### Finding the thickness of a film with (001) faces at which HfC (rock salt) reaches a given surface energy

In this exercise, the thickness of a film with (001) faces is varied until the surface energy of HfC (rock salt) equals 1.915 J/m² within 0.010 J/m². The values are calculated with SevenNet-l3i5 using SevenNet. Calculations are available only at the following settings: 4.6, 9.2, 13.8 and 18.4 Å.

A first calculation at 13.8 Å gives a value of 1.950 J/m². This value is too high. One run alone cannot show which way to go, so we next calculate at 18.4 Å, with the result 1.951 J/m².

The result moved away from the target. A run on the opposite side, at 9.2 Å, yields 1.910 J/m². This agrees with the target within the tolerance, and the search concludes.